We looked for a crystal among 10 crystals of three elements whose band gap is 2.87 eV, with a tolerance of 0.06 eV. Each candidate was calculated in turn with PBE0 in VASP 6.6.1. The geometries were relaxed first, using PBEsol, and then kept fixed for these calculations. Here is the mean atomic mass of each candidate, which is known before the search starts.

| candidate | mean atomic mass (u) |
|---|---|
| ZnCdSe2 (P3m1) | 83.93 |
| Na3AgO3 (P4_2/mnm) | 32.12 |
| NaBiS2 (R-3m) | 74.02 |
| LiCuO (Cmcm) | 28.83 |
| Al2AsP (Cm) | 39.96 |
| InCuO2 (R-3m) | 52.59 |
| HgPbSe2 (P3m1) | 141.43 |
| GaInAs2 (P3m1) | 83.60 |
| HfSi2N4 (Imma) | 41.53 |
| Na6BiSb (P-6m2) | 58.59 |

Among crystals of three elements, earlier results show that a smaller band gap is mostly found where the mean atomic mass is higher. This guided our choice. The first candidate is Na6BiSb, and its band gap comes out as 1.21 eV. The value is below the target, so we picked Na3AgO3, which has a lower mean atomic mass (32.12 u). Its result is 3.84 eV. Drawing a straight line through the two latest results, we expect the target near a mean atomic mass of 41.88 u. The closest remaining candidate is HfSi2N4 at 41.53 u, which gives 2.55 eV. From a straight line through the last two results, the target lies at a mean atomic mass of about 39.20 u. The nearest candidate left is Al2AsP, with 39.96 u, giving 2.82 eV. This crystal fits the target of 2.87 eV, and the search ends after four runs.